Sn3Te4 (R-3m): finding the biaxial strain in the (0001) plane that gives a chosen mean nearest-neighbour distance

At which biaxial strain in the (0001) plane does the mean nearest-neighbour distance of Sn3Te4 (R-3m) come to 2.9507 Å, within 0.0020 Å? I answered this with r2SCAN+rVV10 calculations in the unnamed code. Runs can be done at -0.75, 0, +0.75 and +1.5 % and at no other setting.

At +1.5 %, the first run gave 2.9559 Å.

At this point the result was too high. It is known that stretching a crystal usually moves its atoms apart, and that told me which side to search on. The next setting was +0.75 %, with a result of 2.9468 Å. No setting met the tolerance. The target of 2.9507 Å lies between the results for +0.75 % and +1.5 %, which are neighbouring settings, but neither result is close enough. The closer of the two is +0.75 %, at 2.9468 Å. A straight line between the two results reaches the target at about +1.07 %.